Ionisation energy of ZrS2 (single layer) as a function of biaxial strain in its plane

The aim is to set the biaxial strain in its plane so that ZrS2 (single layer) reaches an ionisation energy of 6.879 eV, to within 0.008 eV. Calculations with r2SCAN in GPAW are used for this. Bear in mind that the runs are limited to -1.5, -0.75, 0, +0.75 and +1.5 %.

We start at 0 %. The result is 6.812 eV. That is too low. One run cannot show which way to go, so we try a second setting, at -0.75 %. It gives 6.761 eV. On a straight line through the last two results, the target lies at about +0.99 %. At +0.75 %, the nearest available setting, we get 6.859 eV. The value moved towards the target but did not reach it. So we carry on to +1.5 %. It gives 6.901 eV. The target of 6.879 eV lies between the results for +0.75 % and +1.5 %. These are neighbouring settings. Neither result is within the tolerance. The closest is +0.75 %, at 6.859 eV. A straight line between the two reaches the target at about +1.11 %.